For AlCuPt2 (P4/mmm) we set out to find the strain along [001] under uniaxial stress at which its minimum optical phonon frequency reaches 92 cm⁻¹, within 1 cm⁻¹, by calculation with PBEsol in VASP 6.6.1. The set of settings we were able to run comprises 0, +1.2, +2.4 and +3.6 % and nothing else.

Our starting point was 0 %, where the calculation gave 99 cm⁻¹. Since the first result was too high and had come from a setting at the edge of the range, every remaining candidate lay on a single side of it. The search moved to +2.4 %, and this run gave 92 cm⁻¹. Since this is within the tolerance, the search was complete.